### A target volume per atom among crystals of three elements

This record follows a search through 15 crystals of three elements for a volume per atom of 22.2 Å³, within 0.6 Å³. Each candidate is calculated in turn with r2SCAN+D3(BJ), using VASP. The mean atomic mass of each candidate is already known and is listed below.

| candidate | mean atomic mass (u) |
|---|---|
| Si3GeC4 (Pmm2) | 25.6 |
| AlB7N8 (Fmm2) | 13.4 |
| TaWS4 (P-6m2) | 82.2 |
| CsPbF3 (cubic perovskite) | 79.4 |
| Hf3TeSe5 (P3m1) | 117.5 |
| AlIn2Se3 (P1) | 82.3 |
| Sn6Se11S (Cm) | 89.6 |
| Al3B5N8 (Amm2) | 15.4 |
| B3PN2 (Amm2) | 15.2 |
| NbSbC2 (P6_3mc) | 59.7 |
| AlAuO2 (P4/mmm) | 64.0 |
| TiSnS4 (P-6m2) | 49.1 |
| TaMoS4 (Cm) | 67.5 |
| InB2N3 (R32) | 29.7 |
| Mo2TeSe3 (P3m1) | 92.7 |

The choice is guided by what earlier results show for crystals of three elements: where the mean atomic mass is higher, the volume per atom is mostly larger as well. We start with TaMoS4. Its volume per atom is 18.5 Å³. The value lies below the target. The next candidate, Sn6Se11S, has a higher mean atomic mass of 89.6 u and yields 26.0 Å³. Drawing a straight line through the last two results, we expect the target near a mean atomic mass of 78.4 u. CsPbF3, with 79.4 u, is the nearest remaining candidate and gives 22.3 Å³. This crystal is the one the search was for. It took three runs to find it.